Among 12 films that contain selenium, we look for one with an ionisation energy of 5.286 eV, within 0.040 eV, calculating each candidate separately with PBEsol in GPAW.

Earlier calculations give the mean nearest-neighbour distance for every candidate, as shown in the table.

| candidate | crystal structure | film | mean nearest-neighbour distance (Å) |
|---|---|---|---|
| Pb2TeSe(11-20) | R-3m | 8.9 Å | 2.8989 |
| LiAgSe(100) | P2_1 | 12.3 Å | 2.5370 |
| Ge2SnTe2Se(11-20) | P3m1 | 4.2 Å | 2.6956 |
| SnSe(110) | rock salt | 12.6 Å | 2.7833 |
| Sn2PbSe3(11-20) | P-3m1 | 4.2 Å | 2.7475 |
| BaTiSe3(11-20) | P3m1 | 9.0 Å | 2.5676 |
| CdPbSeS(11-20) | R3m | 4.1 Å | 2.5650 |
| MgCdSeS(11-20) | R3m | 8.3 Å | 2.4533 |
| Ge2SnSe3(010) | Cm | 8.0 Å | 2.6117 |
| TeSe(100) | C2 | 22.3 Å | 2.6135 |
| ZnHgTeSe(11-20) | R3m | 8.6 Å | 2.5033 |
| Ge4TeSeS2(010) | Cm | 7.9 Å | 2.5098 |

Earlier results indicate that, for films that contain selenium, the ionisation energy is mostly lower where the mean nearest-neighbour distance is larger. The choice of candidates follows this pattern.

The search begins with CdPbSeS(11-20). Its ionisation energy is 5.139 eV. Since the value is too low, we turn to LiAgSe(100), with a smaller mean nearest-neighbour distance of 2.5370 Å. The result is 4.942 eV. Against expectation, LiAgSe(100) gives a value further from the target, so the mean nearest-neighbour distance is only part of the picture. The search continues. To bring the value up, the search moves to a smaller mean nearest-neighbour distance. With 2.4533 Å, MgCdSeS(11-20) is chosen, and it gives 6.099 eV. Next comes Ge4TeSeS2(010), whose mean nearest-neighbour distance of 2.5098 Å is closest to the linear estimate of 2.5121 Å. Its result is 4.849 eV. A linear estimate from the last two results places the target near a mean nearest-neighbour distance of 2.4900 Å. The closest remaining candidate is ZnHgTeSe(11-20) (2.5033 Å), which yields 5.312 eV. This crystal is the one that was looked for, and the search ends here.